This study identifies, by calculation, the share of S replaced by Se required for the lattice parameter a of ZrS2 (single layer) to equal 3.77 Å within 0.01 Å. All runs use PBE as implemented in GPAW. The search is restricted to the discrete settings 0, 25, 50, 75 and 100 %.

An initial run at 50 % yields 3.74 Å.

As the result lies below the target and the direction of change is not yet known, a second calculation is carried out at 75 %. It gives 3.77 Å. Agreement with 3.77 Å is thus achieved within the tolerance, concluding the search after two runs.